The question was at which share of As replaced by Sb the volume per atom of Al5GaAs6 (Pmm2) would reach 30.205 Å³, within 0.300 Å³, and we answered it with PBE calculations in VASP 6.6.1. Only the settings 0, 33.3, 66.7, 83.3 and 100 % are admissible for the calculations.

To begin with we ran at 33.3 %, and the result was 25.622 Å³. That was too low, and from one run we could not tell which way to move, so we ran a second one at 0 %. It gave 23.582 Å³. Since the last step made things worse, we switched to the other side with a run at 66.7 % and got 27.841 Å³.

Since the last step had not gone far enough, we went on past it to 83.3 %. That gave 29.009 Å³. That step went the right way but not far enough, so we went further, to 100 %. It gave 30.218 Å³. So we had hit the target within the tolerance and stopped. Interpolated between the runs, the exact value of 30.205 Å³ sat at about 99.8 %.